We ask which of 15 crystals that contain iodine has a density of 3.5 g/cm³, within 0.1 g/cm³. The density is calculated with PET-OMAD-S in UPET 0.3.1, one candidate at a time. Each candidate's mean atomic mass, known beforehand, appears in the table below.

| candidate | structure | mean atomic mass (u) |
|---|---|---|
| Na3LiI4 | P-43m | 73 |
| LuI2 | fluorite | 143 |
| MgInTe2I | P2/m | 104 |
| Mg2CdPI2Cl | P4/mmm | 69 |
| CsCdIBr2 | P4/mmm | 106 |
| CsSr2AsI2 | P-6m2 | 106 |
| RbCaI3 | Pnma | 101 |
| Na5I2Cl3 | C2/m | 48 |
| CsCaI3 | Pnma | 111 |
| Rb4I3F | Pm-3m | 93 |
| Ag5I2Cl3 | Immm | 90 |
| LiI | wurtzite | 67 |
| Sr2ICl3 | P-6m2 | 68 |
| SrTaP2I | Ima2 | 91 |
| KSnI3 | cubic perovskite | 108 |

Within crystals that contain iodine, earlier results link a higher mean atomic mass to a higher density in most cases, which offers a guide for the search.

A first calculation on Na5I2Cl3 yields 3.0 g/cm³.

Since the value is too low, we move to a crystal with a higher mean atomic mass, namely LiI at 67 u. Its result is 3.5 g/cm³.

That crystal meets the target within the tolerance, so the search concludes here, having taken two runs.